One of 14 crystals of space group C2/c is wanted whose band gap is 5.343 eV within 0.200 eV. The band gap comes from HSE06@PBE runs in GPAW, one crystal per run. Before the property calculations, each structure was relaxed with PBEsol.

For all candidates, the mean atomic mass is known in advance:

| candidate | mean atomic mass (u) |
|---|---|
| SbS2 | 62.0 |
| AlTlF4 | 51.2 |
| Na3ClF2 | 23.7 |
| CaC2 | 21.4 |
| NaGaGe2O6 | 33.4 |
| ZnCdSi2O6 | 33.0 |
| LiAuO2 | 59.0 |
| Si2SnO6 | 30.1 |
| AlAuO3 | 54.4 |
| PdSeO4 | 41.6 |
| Ga2Si2O7 | 28.0 |
| CsReN2F2 | 64.2 |
| Ca2TeO5 | 36.0 |
| SiO2 | 20.0 |

In earlier results for crystals of space group C2/c, mean atomic masses and band gaps mostly move in opposite directions: a higher mean atomic mass, a smaller band gap. The selection follows this trend.

LiAuO2 comes first and gives 2.940 eV.

The value falls short of the target, so the next candidate has a lower mean atomic mass. Ca2TeO5, at 36.0 u, gives 4.273 eV.

Too low, so next comes a crystal with a lower mean atomic mass: Ga2Si2O7, at 28.0 u. It gives 5.831 eV.

A straight line through the last two results gives a target mean atomic mass of about 30.5 u. Si2SnO6, at 30.1 u, is the closest one left and yields 5.155 eV.

This is the crystal that was looked for. Total: four runs.